### Finding the pressure that gives a target band gap for NaN3 (R-3m)

Question: at what pressure does the band gap of NaN3 (R-3m) reach 4.920 eV, within 0.030 eV? I answered this with mBJ calculations in VASP 6.6.1. All calculations use structures relaxed previously with r2SCAN. The setting can only take the values 0, 2.5, 5, 7.5 and 10 GPa.

I began at 0 GPa and got 5.387 eV.

Result of the first run is too high, and it was taken at the outermost setting. The search therefore continues on the only side left, with 5 GPa, giving 5.056 eV.

The last two runs, joined by a straight line, reach the target at roughly 7.1 GPa. At 7.5 GPa, the nearest possible setting, the result is 4.912 eV.

This meets the target within the tolerance. Total: three runs.